Worked exercise: searching crystals of space group Cm for a given mean nearest-neighbour distance

We look for a crystal with a mean nearest-neighbour distance of 2.4777 Å, give or take 0.0100 Å, among 12 crystals of space group Cm. The calculations use rev-vdW-DF2 in Quantum ESPRESSO 7.5 and are done for one candidate at a time. For each candidate, the mean atomic mass is known in advance. It is listed here.

```
candidate   mean atomic mass (u)
Tl3AsSeS2                    119
Ge8TeSe3S4                    67
AsP5                          38
AlB2N3                        15
SbP5                          46
Fe2AsPSe6                     69
Ga5InTe6                     102
Ga3AsSeS2                     61
BiP5                          61
HfPtSe2S2                     99
Si2PbS                        74
Mo4Se5S3                      73
```

For crystals of space group Cm, earlier results suggest that the mean nearest-neighbour distance tends to be larger when the mean atomic mass is higher. We let this guide the search.

The first candidate is Ga5InTe6, and its mean nearest-neighbour distance comes out as 2.6040 Å. We are above the target, so we move to HfPtSe2S2, with a lower mean atomic mass of 99 u. Its result is 2.4739 Å. This crystal meets the requirement, and we stop here after two runs.